At which biaxial strain in the (0001) plane does Co3Cu2 (P3m1) reach an in-plane stress of −4.458 GPa, within 0.700 GPa? Runs with PET-OMat-S in UPET answer this. Only -2, -1, +1 and +2 % are open for calculation.

At +1 % the result is 3.357 GPa. As more stretching needs more tensile stress, a value that is too high calls for a step toward −2 %. That run gives −8.374 GPa. Straight-line estimate: −1.0 %. Next run at −1 %, the nearest available, returns −3.982 GPa. Close enough to the target of −4.458 GPa. Search finished.

Runs so far, in the order they were carried out:

| strain (%) | in-plane stress (GPa) |
|---|---|
| 1 | 3.357 |
| −2 | −8.374 |
| −1 | −3.982 |